Protocol: the biaxial strain in the (100) plane needed for a target density of CoNi3Si4 (Pm)

Aim: the biaxial strain in the (100) plane that brings the density of CoNi3Si4 (Pm) to 6.16 g/cm³, within 0.01 g/cm³. Method: PBEsol in the unnamed code. The protocol allows runs at 0, +1, +2 and +3 % and at no other settings.

I start at +1 %. The result is 6.10 g/cm³. The last run left the value too low. Given that stretching a crystal usually lowers its density, the next setting should be 0 %. With it I get 6.16 g/cm³. This is within the tolerance, so I stop here.